### The work function of films with (001) faces that contain sulfur and a search for a target value

This part looks for a crystal among 12 films with (001) faces that contain sulfur whose work function is 2.389 eV, with a tolerance of 0.090 eV. Candidates are calculated one after the other with PBE, using Quantum ESPRESSO 7.5. For each candidate, the mean nearest-neighbour distance has been calculated before, and the values are given in the table below.

| candidate | crystal structure | film | mean nearest-neighbour distance (Å) |
|---|---|---|---|
| NiS(001) | – | 14 Å, S at the surface | 2.25 |
| Y2ScS3(001) | – | 8 Å, Y at the surface | 2.59 |
| YS(001) | rock salt | 11.1 Å | 2.73 |
| KMnS2(001) | C2/c | 9.7 Å | 2.45 |
| Ti2FeS4(001) | C2/m | 15.8 Å | 2.38 |
| ScIn2S3(001) | – | 8 Å, In at the surface | 2.65 |
| CuS(001) | Cmcm | 21.9 Å | 2.21 |
| MnS2(001) | Pa-3 | 11.0 Å | 2.25 |
| Ni3TeS2(001) | – | 14 Å, Te at the surface | 2.34 |
| ScS(001) | – | 8 Å, Sc at the surface | 2.51 |
| GaW4S8(001) | F-43m | 9.8 Å | 2.34 |
| MnS(001) | rock salt | 5.1 Å | 2.53 |

Earlier results for films with (001) faces that contain sulfur show that those with a larger mean nearest-neighbour distance mostly have a lower value of the work function. This was used to guide the choice of candidates.

The first candidate is NiS(001), and its work function comes out as 5.189 eV.

The result lies above the target, so YS(001) is tried next, as its mean nearest-neighbour distance is larger (2.73 Å). It gives 2.449 eV.

With this value inside the tolerance, this crystal is the one that was looked for.